For InWO4 (Cmmm), which biaxial strain in the (001) plane gives a density of 8.07 g/cm³, within 0.01 g/cm³? Each run is an r2SCAN calculation in the unnamed plane-wave code. Runs can be made only at 0, +1, +2 and +3 %. Settings in between cannot be run.

First run: 0 %, giving 8.34 g/cm³. Because stretching a crystal usually lowers its density and the current value is too high, the next setting to try is +1 %. This yields 8.25 g/cm³.

From the last two runs, a straight line puts the target at about +3.0 %. At +3 % the value is 8.07 g/cm³. The target was 8.07 g/cm³. This result is within the tolerance, so the search ends.